Determination of the biaxial strain in the (100) plane at which Ga4SbAsP2 (Pmm2) reaches a target in-plane stress

Objective: find the biaxial strain in the (100) plane at which the in-plane stress of Ga4SbAsP2 (Pmm2) reaches 1.1 GPa within 0.3 GPa. Each run is a PBE calculation in VASP. Runs are available only at the following settings: -2, -1, +1 and +2 %.

At -2 %, the calculated value is -3.0 GPa. As more stretching needs more tensile stress, a value that is too low indicates on which side to continue. The next run uses +1 % and yields 1.3 GPa. The result agrees with the target of 1.1 GPa within the tolerance. The search is complete after two runs.